# Finding the thickness of a film with (110) faces that gives NaBi (P4/mmm) a chosen mean nearest-neighbour distance

The goal is the thickness of a film with (110) faces at which NaBi (P4/mmm) has a mean nearest-neighbour distance of 3.2844 Å, to within 0.0040 Å. Each run uses r2SCAN in VASP 6.6.1. Runs are possible only at 4.8, 9.6, 14.4 and 19.2 Å.

Start at 4.8 Å. This gives 3.2099 Å.
The value from the first run is too low. That run used an extreme setting, so every remaining setting lies on one side. We try 14.4 Å next and get 3.2710 Å.
The value moved toward the target but did not reach it. A run further on, at 19.2 Å, gives 3.2844 Å.
That is within the tolerance, so no further run is needed. Total: three runs.